**Screening crystals that contain titanium by formation energy**

Which of 12 crystals that contain titanium has a formation energy of -0.3313 eV/atom, within 0.0800 eV/atom? The formation energy is calculated for one candidate at a time, with rev-vdW-DF2 in VASP 6.6.1.

We start from earlier calculations. They give the following mean nearest-neighbour distance for the candidates.

```
candidate	structure	mean nearest-neighbour distance (Å)
TiMo3Te8	P-6m2	2.743
TiWMo2Te8	P3m1	2.745
TiMoTeSe2S	Pm	2.531
TiBiO3	P4mm	2.013
TiWSe3S	P3m1	2.510
TiTe2	P6_3/mmc	2.791
Hf2TiSe3S3	P3m1	2.548
TiMnIr2Br12	C2	2.504
Ti2VWSi8	C222	2.501
Ti2Sn2Se7S	P3m1	2.627
TiPbSe3	R3m	2.667
MgTi2GeO6	R3	1.939
```

The choice is guided by earlier results. In crystals that contain titanium, a larger mean nearest-neighbour distance mostly comes with a higher formation energy.

1. The search begins with TiMnIr2Br12. It gives -0.8894 eV/atom.
2. That is too low. So a crystal with a larger mean nearest-neighbour distance comes next: TiPbSe3, whose mean nearest-neighbour distance is 2.667 Å. It gives -0.7743 eV/atom.
3. Below target, so the search turns to a larger mean nearest-neighbour distance. TiWMo2Te8 has 2.745 Å and gives -0.2829 eV/atom.

Close enough. This is the crystal with a result near -0.3313 eV/atom, and no more candidates are needed.